For Cu3SbS4 (I-42m), the share of S replaced by Te is varied until the lattice parameter b is 8.1684 Å within 0.0500 Å. Each run is a PET-OMat-S calculation in UPET. We can run at 0, 25, 50, 75 and 100 %, nothing in between.

A first calculation at 100 % yields 8.6628 Å.

Result too high at the extreme setting used first. Only one side is left to try, starting with 50 %: 8.1746 Å. Close enough to 8.1684 Å, and the search stops here.